## Search over biaxial strain in the (010) plane for a chosen volume per atom of NbW2MoS8 (Pmm2)

PBE+D3(BJ) calculations in VASP are used to find the biaxial strain in the (010) plane at which NbW2MoS8 (Pmm2) has a volume per atom of 18.2 Å³, to within 0.1 Å³. Calculations can be done at -1, 0, +1 and +2 % only.

First run at 0 %: 17.6 Å³. The value so far is too low. Since stretching a crystal usually gives it more volume, the next setting is +2 %, which gives 18.2 Å³. This meets the target within the tolerance, and no further runs are needed.